### The estimated Vickers hardness across crystals that contain arsenic: a search for a set value

The aim is to identify, among 15 crystals that contain arsenic, a crystal whose estimated Vickers hardness is 8.18 GPa within 0.20 GPa. Candidates are calculated sequentially with PET-OMat-S, using UPET 0.3.1. The table below lists the bulk modulus of each candidate, taken from earlier calculations.

| candidate | bulk modulus (GPa) |
|---|---|
| Al4Sb3As (P-43m) | 52 |
| Al5Sb3As2 (R3m) | 55 |
| AlGa5SbAs5 (Pm) | 56 |
| In5Sb3As2 (I-4m2) | 42 |
| GaBAsP (Pmm2) | 98 |
| Al2Ga3Sb2As2P (Cm) | 57 |
| GaIn4As3P2 (Imm2) | 54 |
| GaInAsP (Pmm2) | 59 |
| Ga2In3As2P3 (R3m) | 58 |
| Ga4In4Sb5As3 (Pmm2) | 44 |
| AlGa5As4P2 (P1) | 65 |
| Al2InB3SbAs5 (Cm) | 75 |
| Ga2BSbAs2 (P3m1) | 68 |
| Ga4In2As3P3 (P3m1) | 60 |
| Al4As3N (Pmm2) | 79 |

For crystals that contain arsenic, earlier results indicate that the estimated Vickers hardness is mostly higher where the bulk modulus is higher. This trend is used to select the next candidate. The first candidate is Al4Sb3As, with a calculated estimated Vickers hardness of 4.58 GPa. Since the value falls short of the target, the search moves to a higher bulk modulus and takes GaBAsP (98 GPa). Its result is 9.74 GPa. Joining the two latest results by a straight line gives a bulk modulus of roughly 84 GPa for the target. Among those left, Al4As3N, with 79 GPa, lies nearest. Its result is 6.78 GPa. The search ends without a match. Given the results so far and the rule that guided the search, the wanted crystal should have a bulk modulus between 79 GPa and 98 GPa, yet none of the untried candidates falls in that interval. The closest result was that of Al4As3N, at 6.78 GPa.